The task is to determine the biaxial strain in the (100) plane that brings the density of Sr2TiNbO6 (P4/mmm) to 5.511 g/cm³ within 0.020 g/cm³. All runs use LDA in VASP 6.6.1. Runs are available only at the following settings: 0, +1.5, +3 and +4.5 %.

A first calculation at +4.5 % returns 5.266 g/cm³. Status: too low. Because stretching a crystal usually lowers its density, the search moves to +3 %, which yields 5.388 g/cm³. A straight line through the last two runs reaches the target at about +1.5 %. The nearest available setting is +1.5 %, which gives 5.511 g/cm³. This is within tolerance of the target, and the search ends.